For Ba3SrZr2O8 (Amm2), the strain along [001] under uniaxial stress giving a volume per atom of 16.94 Å³, with a tolerance of 0.03 Å³, was searched for. The calculations were carried out at the rigid-ion Morse level using LAMMPS 22 Jul 2025. The accessible settings are restricted to -1.5, 0, +1.5 and +3 %, and no runs are possible at any other value.

At 0 %, a value of 16.76 Å³ was obtained in the first run.

So far the result is too low. It is known that stretching a crystal usually gives it more volume. Accordingly, +1.5 % is chosen as the next setting, and 16.94 Å³ is obtained.

The target of 16.94 Å³ is thus met within the tolerance, and the search is ended after two runs.